This search looks among 10 crystals that contain mercury for a band gap of 1.04 eV within 0.10 eV. Each candidate is calculated in turn with GLLB-SC in GPAW 26.7.0. As input, the calculations used structures previously relaxed with r2SCAN.

For all candidates the mean atomic mass is known in advance, as the table shows.

| candidate | structure | mean atomic mass (u) |
|---|---|---|
| Cs2HgO2 | I4/mmm | 99.7 |
| CaHgF4 | P4/mmm | 52.8 |
| Mg3Zn4HgS8 | R3m | 49.5 |
| CaZnHgS3 | P3m1 | 67.0 |
| Hg2PbTe2Se | Imm2 | 157.1 |
| Ga2HgTe4 | I-4 | 121.5 |
| HgPbTe2 | P3m1 | 165.7 |
| K4HgP2 | R-3m | 59.8 |
| HgPbS2 | P3m1 | 118.0 |
| HgPbSe2 | P3m1 | 141.4 |

For crystals that contain mercury, earlier results indicate that band gap mostly falls where mean atomic mass is higher. The search uses this to pick candidates.

1. For the first candidate, Hg2PbTe2Se, the band gap comes out at 0.90 eV.
2. Since the result is too low, HgPbSe2 is chosen next for its lower mean atomic mass of 141.4 u, and it gives 0.98 eV.

With 0.98 eV, HgPbSe2 meets the target after two runs.